### Finding a crystal with a given mean nearest-neighbour distance among crystals of space group Pm

There are 13 crystals of space group Pm to choose from. We want a mean nearest-neighbour distance of 3.0930 Å, with a tolerance of 0.0500 Å. SIESTA 5.4.2 computes one candidate at a time with AM05.

For every candidate, the mean atomic mass is already known. It is listed below.

```
candidate,mean atomic mass (u)
Cd4Te3Se,114
Hf3SiGe2N8,59
Tl2GeSnCl6,81
SiGePb2O8,54
Ta2W3C2N3,98
Cs3TlPb4Br12,120
CsRbP2H4O8,26
Al2In2CdHgO8,52
Si4Sn3C,60
Al2Ga5InSb2P6,59
MgZn6CdO8,41
AlGa7Sb4As4,81
NaScBi2Sb2,122
```

Earlier results for crystals of space group Pm show a pattern. Those with a higher mean atomic mass mostly have a larger mean nearest-neighbour distance. This guides the choice.

Tl2GeSnCl6 is calculated first. Its mean nearest-neighbour distance is 2.6274 Å. This is too low. So a crystal with a higher mean atomic mass comes next. That is Cd4Te3Se, with a mean atomic mass of 114 u. It gives 2.7243 Å. The result lies below the target. So we move to a higher mean atomic mass. NaScBi2Sb2, with 122 u, gives 3.1273 Å. This crystal meets the target of 3.0930 Å. The search stops here.